For AlAs (zinc blende), we look for the thickness of a film with (110) faces that gives an electron affinity of 4.52 eV within 0.02 eV. Each run is a calculation with PW91 in GPAW. Each run must use one of the following settings: 6.1, 10.1, 14.2 and 18.2 Å.

The first run, at 6.1 Å, gives 5.02 eV. An initial value above the target, obtained at the limit of the range, left settings on only one side to try. Next was 14.2 Å: 4.46 eV. As the target lies between the values found at 6.1 Å and 14.2 Å, the next calculation uses 10.1 Å. It gives 4.52 eV. This agrees with the target of 4.52 eV within the tolerance, which concludes the search after three runs.